# Finding the share of Ag replaced by Na at which LiAg3O2 (Ibam) reaches a chosen density

The aim is a density of 2.7 g/cm³ for LiAg3O2 (Ibam), within 0.2 g/cm³, by changing the share of Ag replaced by Na. Each setting was calculated with PBE, using the unnamed code. Since the calculations can only be done at 0, 33.3, 66.7, 83.3 and 100 %, the question really comes down to which of these settings gets closest.

At 66.7 %, the starting point, the result is 3.5 g/cm³. That lies above the target, and from one run there is no way to know the right direction. So I checked 33.3 %, and it gives 5.2 g/cm³. If the value changed linearly, the target would be reached near 82 %. So the next run is at 83.3 %, the nearest setting available, giving 2.8 g/cm³. This is close enough to the target of 2.7 g/cm³, and the search ends after three runs.